Using the unnamed code with r2SCAN, we searched for the share of Nb replaced by Ta that brought the lattice parameter a of ScNb3Re2 (Imm2) to 5.2799 Å, within a tolerance of 0.0007 Å. Only the settings 0, 33.3, 66.7 and 100 % were available for the calculations.

The search began at 0 %, which gave 5.2814 Å. With the first result too high at an end of the available range, all remaining candidates lay on a single side. 33.3 % was tried next and gave 5.2796 Å. This met the target of 5.2799 Å within the tolerance, completing the search after two runs.